**Li2TaNbO6 (R3): reaching a target band gap by varying the biaxial strain in the (0001) plane**

Our aim is a band gap of 3.575 eV for Li2TaNbO6 (R3), within 0.005 eV, by choosing the biaxial strain in the (0001) plane. We find the right setting through PBE calculations done with CP2K 2026.2. Calculations can be run only at the settings -2.4, -1.2, 0, +1.2 and +2.4 %.

A first run at -2.4 % gives a value of 3.599 eV. Too high at the first, end-of-range setting. That leaves settings on one side only. The next, -1.2 %, gives 3.578 eV. This value is close enough to the target, so the search is finished.